The band gap as a selection criterion for crystals that contain gallium

Which of 13 crystals that contain gallium has a band gap of 0.748 eV, within 0.070 eV? The band gap is calculated for one candidate at a time with PBEsol in ABINIT. The volume per atom of each candidate is known from earlier calculations and is listed in the table below.

```
candidate	structure	volume per atom (Å³)
Ga2In2SbAsP2	Cm	25.48
Al2GaP2N	P3m1	16.86
Ga3As2P	I-4m2	21.79
ScGaP2	P-4m2	22.71
BaAlGa	P-6m2	28.92
GaAl3N4	Pm-3m	8.58
MgAlGaO4	Imma	9.96
Ga6SbP5	P3m1	21.40
Al3GaSb4	P3m1	29.03
GaInO3	P6_3/mmc	11.56
Ga3BP4	P-43m	17.73
InGaZnO4	R3m	11.68
LiGaO2	R3m	10.81
```

A guide for the search comes from earlier results for crystals that contain gallium. Within this group, a larger volume per atom mostly goes with a smaller band gap.

Starting with GaInO3, the calculated band gap is 1.504 eV. The value is too high, so the search turns to a larger volume per atom: Ga3BP4, at 17.73 Å³, gives 1.115 eV. Joining the last two results by a straight line gives a volume per atom of roughly 23.55 Å³ for the target. The nearest candidate left is ScGaP2 (22.71 Å³), and it gives 0.768 eV. That is within the tolerance, so this is the crystal the search was meant to find.